We searched 12 crystals of four elements for a formation energy of -2.50 eV/atom within 0.10 eV/atom, calculating one candidate at a time with PBEsol in Quantum ESPRESSO 7.5.

Listed below is the mean atomic mass of each candidate, already known:

| candidate | structure | mean atomic mass (u) |
|---|---|---|
| La2ScAlO6 | P4/mbm | 44.58 |
| K4CrCuS4 | I222 | 40.02 |
| CoPd5Si2Ge | Amm2 | 79.98 |
| Ga2In3As3P2 | R3m | 77.06 |
| NaInSi2O6 | C2/c | 29.00 |
| K2MnAgF6 | Fm-3m | 35.50 |
| ScAl2InS6 | R3 | 40.61 |
| Ti2NbMoO8 | C2/m | 34.38 |
| CuAgSb2S4 | Pmn2_1 | 67.90 |
| AlGa4In2As7 | Imm2 | 75.71 |
| ScAl2InSe6 | Cm | 68.76 |
| Zr4Al2CO | P312 | 55.86 |

The choice is guided by earlier results for crystals of four elements: where the mean atomic mass is higher, the formation energy is mostly higher.

Starting with ScAl2InSe6, the formation energy comes out as -0.90 eV/atom. Too high. Next is ScAl2InS6, with the lower mean atomic mass of 40.61 u, giving -1.16 eV/atom. Since the value is too high, we pick NaInSi2O6 with its lower mean atomic mass (29.00 u) and obtain -2.47 eV/atom. The target, -2.50 eV/atom, is met within tolerance, so the search ends with this crystal after three runs.